Among 8 crystals of three elements, which one reaches an effective electron mass of 0.419 mₑ, to within 0.020 mₑ? Candidates are calculated one by one with revPBE in FLEUR MaX-R8.1. All structures had first been relaxed using PBEsol. The minimum direct gap of each candidate is known from earlier calculations and is listed below.

\begin{tabular}{lrr}
\hline
candidate & structure & minimum direct gap (eV) \\
\hline
Li3Cl2F & I4/mmm & 6.60 \\
CsKF2 & P4/mmm & 5.61 \\
Si2SnC3 & I-4m2 & 1.75 \\
Mg4SnN4 & P-43m & 0.88 \\
Zn3CdTe4 & Cm & 1.16 \\
TiSiC2 & P3m1 & 1.08 \\
Al2AsP & R3m & 2.30 \\
CsNaF2 & P4/mmm & 4.52 \\
\hline
\end{tabular}

Among crystals of three elements, the minimum direct gap and the effective electron mass have mostly risen together in earlier results: where the minimum direct gap is larger, the effective electron mass is usually larger. The search uses this as a guide. The calculation for Zn3CdTe4, the first candidate, gives 0.091 mₑ. Since the value is too low, a larger minimum direct gap is needed. CsNaF2 has 4.52 eV and gives 0.538 mₑ. Above target. The next choice is Al2AsP, with a smaller minimum direct gap of 2.30 eV, giving 0.324 mₑ. Summary after three runs: the search found no crystal. With 0.419 mₑ as the target, the search rule and the results in hand place the wanted minimum direct gap between 2.30 eV and 4.52 eV, and no remaining candidate has a value there. The closest result was 0.324 mₑ, for Al2AsP.